### A search among bismuth-doped crystals for a chosen change in volume per atom

r2SCAN calculations in the unnamed code, done one candidate at a time, are used to find which of 10 bismuth-doped crystals has a change in volume per atom within 0.2 % of 4.7 %. From earlier calculations we already know the distance to the site's neighbours of every candidate, as the following table shows.

```
candidate      crystal structure                      defect  mean distance to neighbours (Å)
In2CuAgTe2Se2                 C2  Bi-doped, cell of 32 atoms                             2.82
HfSiN2O                     P2_1  Bi-doped, cell of 30 atoms                             2.18
Ag2SO3                    P2_1/c  Bi-doped, cell of 48 atoms                             2.06
Si3Ge2SnN8                    Pm  Bi-doped, cell of 28 atoms                             2.15
HgTe                 zinc blende  Bi-doped, cell of 32 atoms                             2.81
Te                        P3_221  Bi-doped, cell of 27 atoms                             2.99
TaCu3Te4                   P-43m  Bi-doped, cell of 32 atoms                             2.70
Ba2SrPt3Sb3                  R32  Bi-doped, cell of 36 atoms                             2.74
Cu2HgSnSe4                 I-42m  Bi-doped, cell of 40 atoms                             2.79
Zr2HfTiO8                    I-4  Bi-doped, cell of 48 atoms                             2.17
```

Among bismuth-doped crystals, a larger distance to the site's neighbours has mostly gone with a smaller change in volume per atom in earlier results. This guides which candidate to try next.

The first candidate is Bi-doped Te, and its change in volume per atom comes out as -0.8 %. The value is too low. Bi-doped Si3Ge2SnN8, whose distance to the site's neighbours is smaller at 2.15 Å, comes next and gives 6.3 %. This is too high, so we move to a crystal with a larger distance to the site's neighbours: Bi-doped HfSiN2O, with 2.18 Å. It gives 4.7 %. This crystal therefore meets the target of 4.7 %, and the search is complete.